This section identifies which of 15 crystals that contain tellurium has a density of states near the Fermi level of 0.19 states/eV per atom, within 0.03 states/eV per atom. The density of states near the Fermi level is calculated for one candidate at a time with SCAN in VASP. The crystal structures were relaxed beforehand with rev-vdW-DF2. The mean atomic mass of each candidate is already known and is listed below.

| candidate | structure | mean atomic mass (u) |
|---|---|---|
| CdSnTeS | Pmn2_1 | 97.7 |
| TiSnTe4 | P2/m | 112.8 |
| TiPtTe4 | P2/m | 125.6 |
| BeGeTeSe | P-6m2 | 72.1 |
| Ga2Te2Se | R3m | 94.7 |
| TiMoTe4 | P2/m | 109.0 |
| VWTeSe3 | P3m1 | 99.9 |
| ReWTe2Se2 | P-6m2 | 130.5 |
| ReMoTe4 | P-6m2 | 132.1 |
| ReTe2 | P6_3/mmc | 147.1 |
| MgGe2SnTe5 | P3m1 | 102.9 |
| GaInTe2 | I4cm | 109.9 |
| ReWTeSe3 | P3m1 | 122.4 |
| TaMoTe2Se2 | P-6m2 | 115.0 |
| TaWTe4 | P-6m2 | 145.9 |

In earlier work on crystals that contain tellurium, crystals with a higher mean atomic mass were mostly found to have a higher density of states near the Fermi level. The search uses this tendency to select candidates.

The search begins with TiSnTe4, whose density of states near the Fermi level comes out as 0.48 states/eV per atom. Since the result is too high, Ga2Te2Se is chosen next for its lower mean atomic mass (94.7 u). Its calculation yields 0.39 states/eV per atom. As the result exceeds the target, the next candidate has a lower mean atomic mass. This is BeGeTeSe, at 72.1 u, which gives 0.18 states/eV per atom. This crystal thus meets the target of 0.19 states/eV per atom within the tolerance and ends the search after three runs.